Here, 12 films with (010) faces are candidates, and the task is to find one whose ionisation energy is 5.573 eV, within 0.060 eV. Ionisation energy is calculated for each in turn with r2SCAN in the unnamed plane-wave code. Relaxation of the structures had been done with PBE in advance. Values of the band gap from earlier calculations are collected below for all candidates.

```
candidate        crystal structure             film  band gap (eV)
GeSn(010)                   P2_1/m  8.8 Å, H-capped          0.829
GaIn3N4(010)                    Cm            7.0 Å          0.871
K2Au2GeSe4(010)               Fddd            7.0 Å          2.153
Ga2InAs3(010)                 Imm2           18.7 Å          0.779
GaIn5As6(010)                   Cm           13.0 Å          0.781
Al2AsP(010)                     Cm            9.9 Å          1.235
Cd2HgTe2Se(010)               Imm2            6.9 Å          1.365
MgCd3O4(010)                    Cm            7.1 Å          1.452
Na3ScCl6(010)               P2_1/c            3.6 Å          2.721
TiVO4(010)                  Pmn2_1            3.7 Å          0.411
K2NaAlAs2(010)                Ibam            7.6 Å          1.033
GaIn2Sb2As(010)                 Cm            6.7 Å          0.570
```

Guiding the choice here is a trend from earlier results for films with (010) faces, in which a larger band gap mostly comes with a higher ionisation energy.

The first candidate is GaIn2Sb2As(010), with an ionisation energy of 4.952 eV. GaIn3N4(010) follows, as its band gap of 0.871 eV is larger and the last result was too low. The result is 5.580 eV. With the target of 5.573 eV met within the tolerance, this crystal is the one that was looked for.